Calculations with MACE-MPA-0 in MACE 0.3.16 show at which strain along [11-20] under uniaxial stress the volume per atom of NaLi2H3 (P-3m1) comes to 9.950 Å³, within 0.010 Å³. Only the settings -2, -1, 0, +1 and +2 % are available for runs.

The search begins at 0 %, with a result of 10.022 Å³. A value that is too high calls for a change of setting. Since stretching a crystal usually gives it more volume, the change went toward -1 %. This gave 9.953 Å³. This matches the target within the tolerance, so the search ends after two runs.